We looked for a minimum direct gap of 1.0 eV, within 0.1 eV, among 11 crystals of space group R3m. One candidate at a time was calculated with r2SCAN+rVV10 in VASP 6.6.1.

For each candidate, the mean nearest-neighbour distance has been calculated previously. The values are collected below.

| candidate | mean nearest-neighbour distance (Å) |
|---|---|
| BiSbSe3 | 2.8622 |
| GeSb2Te3S | 2.8977 |
| BiSbS3 | 2.7367 |
| MoH3F3 | 1.7931 |
| BiSbTe3 | 3.0656 |
| MgCdS2 | 2.4626 |
| CaTiO3 | 2.0039 |
| AlBN2 | 1.6419 |
| ScAlN2 | 1.9450 |
| GeC | 1.9830 |
| SiP | 2.2591 |

For crystals of space group R3m, earlier results indicate that the minimum direct gap is mostly smaller where the mean nearest-neighbour distance is larger. The choice of candidates follows this trend.

1. The first calculation, for BiSbSe3, gave 0.4 eV.
2. Since the value was below the target, we chose a crystal with a smaller mean nearest-neighbour distance. The choice was BiSbS3, at 2.7367 Å, which gave 0.8 eV.
3. The value was too low. The next candidate, MgCdS2, has a smaller mean nearest-neighbour distance of 2.4626 Å, and it gave 2.4 eV.

After three runs, no candidate met the search criterion. The values obtained, together with the selection rule, place the mean nearest-neighbour distance of the sought crystal between 2.4626 Å and 2.7367 Å. No remaining untested crystal has a mean nearest-neighbour distance in that range. The nearest value, 0.8 eV, was obtained for BiSbS3.